# Solution: a crystal among crystals of three elements with a set elastic constant C11

Among 13 crystals of three elements, we look for one with an elastic constant C11 within 10.00 GPa of 341.12 GPa. Calculations with MACE-MPA-0 in MACE are run for one candidate at a time.

Earlier calculations give the mean nearest-neighbour distance of each candidate, as listed in the table below.

```
candidate         structure  mean nearest-neighbour distance (Å)
Ti2NbN3               P-3m1                                 2.12
NbAl2Ni               I-4m2                                 2.67
Al3AsP2               I-4m2                                 2.40
CsErSe4              P4/nbm                                 2.75
AlGaO3     cubic perovskite                                 2.01
Fe9Pd2Pt             P4/mmm                                 2.64
CoMoSi4              P4/mmm                                 2.36
La2CoO4              I4/mmm                                 2.14
Al3CuAg                 R3m                                 2.69
TiVGe                 P-62m                                 2.57
Fe6Pd5Pt             P4/mmm                                 2.69
Mn3Cr3Bi2             P-6m2                                 2.68
AlCo6Cu              P4/mmm                                 2.50
```

In crystals of three elements, as earlier results show, the elastic constant C11 is mostly lower where the mean nearest-neighbour distance is larger. This points to which candidate to take.

For the first candidate, Mn3Cr3Bi2, the calculation gives 85.03 GPa. The result is below the target. We therefore turn to a crystal with a smaller mean nearest-neighbour distance, namely Ti2NbN3 (2.12 Å), and obtain 462.13 GPa. A linear estimate based on the last two results points to a mean nearest-neighbour distance of about 2.30 Å. We take CoMoSi4, whose mean nearest-neighbour distance of 2.36 Å is closest among those left, and get 347.63 GPa. No further crystals need to be checked, since this one is within the tolerance of the target.